The task is to find, among 10 crystals of space group Cm, a crystal with a maximum zone-centre phonon frequency without LO shift of 1090.4 cm⁻¹ give or take 30.0 cm⁻¹. We work through the candidates one by one, using PBEsol in VASP.

For each candidate, the volume per atom is already known from earlier calculations. The values are collected in the following table.

| candidate | volume per atom (Å³) |
|---|---|
| B3SbAsP | 14.16 |
| AlIn5As6 | 27.27 |
| Ga5InSb3As3 | 26.44 |
| Cs2BrClO6 | 19.48 |
| KPTeH2O3 | 16.26 |
| ZrSiGeN4 | 10.87 |
| MgZnCdO3 | 13.19 |
| YScIn2N4 | 12.68 |
| Sn2Sb2Te5 | 32.28 |
| Al2Ga3Sb4As | 27.60 |

We can use what earlier results tell us about crystals of space group Cm. In these, the ones with a larger volume per atom mostly have a lower maximum zone-centre phonon frequency without LO shift, and this steers the search.

The first candidate is Sn2Sb2Te5, and its maximum zone-centre phonon frequency without LO shift comes out at 133.9 cm⁻¹. The result is below the target. We therefore move to a smaller volume per atom and try Cs2BrClO6 (19.48 Å³), which gives 914.4 cm⁻¹. From a straight line through the previous two results, the target should sit at a volume per atom near 16.59 Å³. The best match left is KPTeH2O3, whose volume per atom is 16.26 Å³, and it gives 2275.9 cm⁻¹. After three runs, we have to stop here. The results and the search rule point to a volume per atom somewhere from 16.26 Å³ to 19.48 Å³, and no candidate we have not yet tried lies in that window. The nearest we came was Cs2BrClO6's value of 914.4 cm⁻¹.